Which pressure brings the lattice parameter a of Li2O (antifluorite) to 4.50 Å, give or take 0.01 Å? The answer comes from SCAN calculations in GPAW. The data set covers 0, 2, 4 and 8 GPa and no intermediate settings.

A first calculation at 0 GPa yields 4.61 Å.

So far the result is too high, and pressure usually shortens the lattice parameters. This points to 4 GPa as the next setting. It gives 4.55 Å.

The last two runs, joined by a straight line, point to about 7.3 GPa. The nearest setting available is 8 GPa, and it gives 4.49 Å.

With the target of 4.50 Å met within the tolerance, the search ends.